Here the target is a Young's modulus of 47 GPa, within 6 GPa. There are 9 crystals of four elements to choose from. We work through them one at a time with PET-OMAD-S in UPET 0.3.1.

The table shows the volume per atom for every candidate, taken from earlier calculations.

\begin{tabular}{lrr}
\hline
candidate & structure & volume per atom (Å³) \\
\hline
YScAl2P4 & R-3m & 18.0 \\
In4B2As3P3 & P1 & 21.2 \\
ScAl2InN4 & Cm & 12.6 \\
Mg3CdTe2Se2 & Pm & 30.0 \\
K2InAgBr6 & Fm-3m & 31.7 \\
Cs2TeBr3Cl3 & Fmm2 & 33.9 \\
Cd3HgTe2Se2 & Pm & 31.2 \\
Sn2Pb6Se7S & Imm2 & 27.7 \\
K2TaAsO6 & Fm-3m & 11.5 \\
\hline
\end{tabular}

For crystals of four elements, earlier results link volume per atom and Young's modulus. Where the volume per atom is larger, the Young's modulus is mostly lower. That steers the search. Our first choice is K2InAgBr6. The calculation gives 26 GPa. A smaller volume per atom should bring the value up. So we try Mg3CdTe2Se2, at 30.0 Å³. The result is 31 GPa. This is below the target. Next comes Sn2Pb6Se7S, whose volume per atom is smaller: 27.7 Å³. It gives 55 GPa. Consider where the search has led. The rule we followed, together with the results, puts the volume per atom of the wanted crystal between 27.7 Å³ and 30.0 Å³. We have no untried candidate in that range, so the search stops. Of all the results, that of Sn2Pb6Se7S came nearest, at 55 GPa.